## Which of the films with (11-20) faces has the wanted ionisation energy

The goal is an ionisation energy of 5.9 eV, with a tolerance of 0.1 eV, among 11 films with (11-20) faces. We work through them one by one with r2SCAN calculations in VASP.

We can start from what earlier calculations tell us, namely the band gap of each candidate:

| candidate | crystal structure | film | band gap (eV) |
|---|---|---|---|
| AlCdAsSe(11-20) | R3m | 8.2 Å | 2.08 |
| Ge2TeSe(11-20) | R3m | 8.2 Å | 1.02 |
| MgBeSe2(11-20) | P3m1 | 5.8 Å | 3.28 |
| Zr2TaSiC4(11-20) | P3m1 | 6.8 Å | 0.22 |
| SiGeSn(11-20) | P3m1 | 8.3 Å, H-capped | 1.29 |
| Si2GeSn(11-20) | R3m | 6.2 Å, H-capped | 1.72 |
| AlInSbP(11-20) | R3m | 8.5 Å | 1.39 |
| ScGaN2(11-20) | P3m1 | 5.0 Å | 1.85 |
| Ga2PN(11-20) | P3m1 | 5.3 Å | 1.32 |
| Y2GaInN4(11-20) | R-3m | 6.7 Å | 0.97 |
| Na2PtC2(11-20) | P-3m1 | 9.1 Å | 0.26 |

Among films with (11-20) faces, a larger band gap has mostly gone with a higher ionisation energy in earlier results, so we can use the band gap as a guide.

The first candidate is Si2GeSn(11-20), which gives 4.9 eV. We're under the target, so the next candidate should have a larger band gap. AlCdAsSe(11-20) has 2.08 eV, and it comes out at 5.9 eV. That meets the target of 5.9 eV within the tolerance, so this crystal is the answer. The search took two runs.